The goal is a formation energy of -3.077 eV/atom, within 0.100 eV/atom, among 10 crystals that contain vanadium. We calculate candidates one by one with PBEsol in VASP. Previous calculations supply the mean nearest-neighbour distance for all candidates. We list them here.

```
candidate,structure,mean nearest-neighbour distance (Å)
Zr2VC3,Immm,2.2088
Ta3VS10,Amm2,2.2342
NbVO4,P2_1/m,1.8588
VW2Si3,Cm,2.4744
Y2VPO8,I-4m2,1.7410
Ta3VO10,P-4,1.8007
HfTi2VO8,C222,1.9292
TaVNi4,Pmmn,2.4680
Y2VInO7,Cm,1.9094
Zr2HfVO8,P-4m2,2.0285
```

For crystals that contain vanadium, earlier results link a larger mean nearest-neighbour distance to a higher formation energy in most cases, and we pick candidates accordingly. We begin with TaVNi4 and obtain a formation energy of -0.277 eV/atom. The result is too high. Next comes Y2VInO7, whose mean nearest-neighbour distance is smaller at 1.9094 Å, and it yields -2.823 eV/atom. Fitting a straight line to the last two results gives about 1.8537 Å for the mean nearest-neighbour distance. The closest candidate left is NbVO4 (1.8588 Å), which yields -2.492 eV/atom. The result for NbVO4 moves away from the target, against the rule of thumb, so the mean nearest-neighbour distance does not decide everything. Since the value is too high, we try Y2VPO8, which has a smaller mean nearest-neighbour distance (1.7410 Å). It gives -3.139 eV/atom. This crystal matches the target of -3.077 eV/atom, and the search ends.